# Tuning the strain normal to the plane of GaBAs2 (P-4m2) through the biaxial strain in the (001) plane

The task was to set the biaxial strain in the (001) plane so that GaBAs2 (P-4m2) had a strain normal to the plane of -0.65 %, within 0.10 %. Calculations with PET-MAD-S 1.6 in UPET answered it. We could run the calculations at -2, -1, +1 and +2 % and at no other settings.

First we tried -2 %. That gave 1.24 %. The current value was too high. The next step followed from the fact that a crystal that is stretched in a plane usually gets thinner across it. We chose +1 %. It gave -0.62 %. The target was -0.65 %, and this result fell within the tolerance. The search ended.